Using UPET at the PET-OMAD-S level, we searched for the strain along [0001] under uniaxial stress giving Ti4AlCoN2 (P-6m2) a uniaxial stress of −4.6 GPa, within 0.8 GPa. We can carry out calculations at -3, -1.5, +1.5 and +3 %, and at no other settings.

At −3 % the result is −8.0 GPa. Because more stretching needs more tensile stress, a result that is too low calls for a move towards −1.5 %. That run gives −4.2 GPa. That is within the tolerance of the target, so the search stops here.